## Mean nearest-neighbour distance among crystals that contain tellurium

The task is to identify which of 13 crystals that contain tellurium has a mean nearest-neighbour distance within 0.020 Å of 2.656 Å, calculating the mean nearest-neighbour distance with optB86b-vdW in VASP 6.6.1 for one candidate at a time. The following table gives the known mean atomic mass of every candidate.

<table>
<tr><th>candidate</th><th>structure</th><th>mean atomic mass (u)</th></tr>
<tr><td>Ga4Te2SeS</td><td>P3m1</td><td>80.64</td></tr>
<tr><td>GaAgTe2</td><td>P-4m2</td><td>108.20</td></tr>
<tr><td>ZnSnTe2</td><td>R3m</td><td>109.82</td></tr>
<tr><td>Bi4Te3Se3</td><td>C2</td><td>145.56</td></tr>
<tr><td>WMoTe4</td><td>P-3m1</td><td>131.70</td></tr>
<tr><td>TaNbTe8</td><td>P422</td><td>129.47</td></tr>
<tr><td>ZrTe</td><td>WC type</td><td>109.41</td></tr>
<tr><td>ZrTe</td><td>NiAs type</td><td>109.41</td></tr>
<tr><td>Sn4PbTe5</td><td>I4/mmm</td><td>132.00</td></tr>
<tr><td>NbTeS</td><td>P-6m2</td><td>84.19</td></tr>
<tr><td>TiTeS</td><td>P-6m2</td><td>69.18</td></tr>
<tr><td>TaWTe2Se2</td><td>P-6m2</td><td>129.66</td></tr>
<tr><td>Bi2Te2Se</td><td>R-3m</td><td>150.43</td></tr>
</table>

For crystals that contain tellurium, earlier results indicate that the mean nearest-neighbour distance is mostly larger where the mean atomic mass is higher. The choice of candidates follows this trend.

We start with GaAgTe2: 2.699 Å.

To bring the value down, NbTeS is chosen for its lower mean atomic mass of 84.19 u. It yields 2.649 Å.

The search therefore ends: this is the crystal sought.